This section finds the pressure at which LiZnAuSn (F-43m) has a lattice parameter a of 6.445 Å, within 0.007 Å. The runs use r2SCAN+SOC in the unnamed plane-wave code. Values can be obtained at 0, 1.5, 3, 4.5 and 6 GPa, but not in between.

Starting at 0 GPa, the value is 6.522 Å. So far the value is too high. It is known that pressure usually shortens the lattice parameters. The search therefore moves to 1.5 GPa, which gives 6.482 Å. A straight line through the last two points crosses the target at about 2.9 GPa. The run at 3 GPa, the nearest setting, gives 6.446 Å. With this, the target is reached. Three runs were needed in total.